### Crystals that contain indium with a specified formation energy

Problem: which of 13 crystals that contain indium has a formation energy of -0.87 eV/atom within 0.07 eV/atom? The formation energy is calculated one candidate at a time with PBEsol in VASP.

The volume per atom of each candidate is known from earlier calculations and is listed below.

\begin{tabular}{lrr}
\hline
candidate & structure & volume per atom (Å³) \\
\hline
InI & Cmcm & 34.7 \\
In3W & Fm-3m & 20.6 \\
In4SeS3 & Pm & 23.7 \\
InNO4 & P3\_121 & 9.9 \\
In3TlBi2Sb2 & Cm & 36.8 \\
AlIn2As2P & Imm2 & 25.3 \\
In8SbAs6P & Pmm2 & 28.6 \\
VInO4 & C2/m & 13.9 \\
Y2GaInN4 & Pm & 15.5 \\
Al2In2Sb3As & Cmm2 & 30.1 \\
MgIn2SnO6 & P-6m2 & 12.7 \\
In4Sb3P & P-4m2 & 32.1 \\
CuInS2 & R3m & 19.2 \\
\hline
\end{tabular}

Rule from earlier results, limited to crystals that contain indium: a larger volume per atom mostly goes with a higher formation energy. This rule guides the choice.

Run 1: CuInS2, -0.45 eV/atom. Since the value lies above the target, VInO4 is chosen for its smaller volume per atom of 13.9 Å³. It yields -2.10 eV/atom. A straight line through the last two results puts the target at a volume per atom of about 17.9 Å³. Of the crystals left, Y2GaInN4 comes nearest, with 15.5 Å³, and gives -0.88 eV/atom. With this result the crystal matches the target of -0.87 eV/atom within the tolerance, and the search stops.